At what biaxial strain in the (11-20) plane does the minimum direct gap of Sc2AlGaO6 (P-6m2) come to 3.498 eV, within 0.020 eV? To find out, we ran PBEsol calculations in Quantum ESPRESSO at several settings. The calculations can only be carried out at -3.6, -2.4, -1.2 and 0 %, so the answer has to come from among these settings.

The search begins at 0 %, where the value is 3.376 eV.

Since the extreme setting we began with gave a value that was too low, the search could only proceed in one direction. Running −2.4 % next gave 3.622 eV.

From a straight line through the previous two points, the target should lie at roughly −1.2 %. Running at the nearest setting, −1.2 %, gives 3.506 eV.

This is within the tolerance, so −1.2 % is the answer, with a value of 3.506 eV.